Our goal is a minimum direct gap of 0.378 eV for GeBiSb3S7 (P3m1), within 0.009 eV, and the setting we can change is the pressure. We find it by running rVV10 calculations in the unnamed code. To answer this, we work with a short list of settings: 0, 0.5, 1 and 2 GPa. No other settings can be used for the runs.

As a starting point we choose 0 GPa, and the calculation gives 0.431 eV. With 1 GPa, the next run gives 0.335 eV. We chose this setting because the first run, made at one end of the range, gave a value that was too high, which leaves only the settings on one side.

A straight line through the last two runs reaches the target at about 0.55 GPa. The nearest setting available is 0.5 GPa, and it gives 0.380 eV. This is close enough to the target of 0.378 eV, so the search ends after three runs.

The following table gathers the runs we have just walked through, from first to last.

| pressure (GPa) | minimum direct gap (eV) |
|---|---|
| 0 | 0.431 |
| 1 | 0.335 |
| 0.5 | 0.380 |